Aim: find the biaxial strain in the (0001) plane at which TaSiC2 (P3m1) has a strain normal to the plane of −1.092 %, within 0.100 %. Calculations with r2SCAN in VASP 6.6.1. The calculations can be done at -1.6, -0.8, +0.8 and +1.6 % and at no other settings.

Run 1, at −1.6 %, gives 1.026 %. Current value: too high. Since a crystal that is stretched in a plane usually gets thinner across it, the next setting is +0.8 %. Result: −0.538 %. Straight-line estimate: +1.65 %. Next run at the nearest available setting, +1.6 %. Result −1.089 %. That meets the target −1.092 % within tolerance. Search stopped after three runs.